At which pressure does the minimum direct gap of MgVAsO6 (Cm) reach 3.892 eV, within 0.010 eV? Calculations with HSE06 in VASP answer this. Before the calculations, all structures were relaxed with r2SCAN. Calculations are available only at 0, 1.5, 3 and 4.5 GPa.

At 1.5 GPa, the first result is 3.871 eV.

The result is too low. A second run at 4.5 GPa shows the direction. It gives 3.612 eV.

The last step went the wrong way. The next run is at 0 GPa, on the other side. It gives 3.896 eV.

This is close enough to the target. The search took three runs in all.

Interpolating between the runs, exactly 3.892 eV corresponds to about 0.24 GPa.